### Crystals of space group P-43m that contain tin: selection by longitudinal speed of sound

Among 9 crystals of space group P-43m that contain tin, we look for one with a longitudinal speed of sound of 4.06 km/s ± 0.20 km/s. Candidates are calculated one by one with LDA in CP2K.

The volume per atom of each candidate is known from earlier calculations and listed below.

```
candidate  volume per atom (Å³)
Si7Sn                     20.99
SiGe4Sn3                  25.39
Si3Sn5                    27.51
Si3SnC4                   11.22
Ge3Sn5                    28.68
Si3Ge4Sn                  22.08
Ge7Sn                     23.19
Sn5C3                     19.07
SnC7                       7.71
```

Guide: among crystals of space group P-43m that contain tin, earlier results link a larger volume per atom with a lower longitudinal speed of sound in most cases. The search starts with Si3Ge4Sn, which gives 5.65 km/s. The value exceeds the target, so the choice moves to a larger volume per atom. Si3Sn5 (27.51 Å³) gives 4.64 km/s. To lower the result, the next crystal has a larger volume per atom: Ge3Sn5, 28.68 Å³, giving 4.06 km/s. With this result the target 4.06 km/s is met, and this crystal is the answer.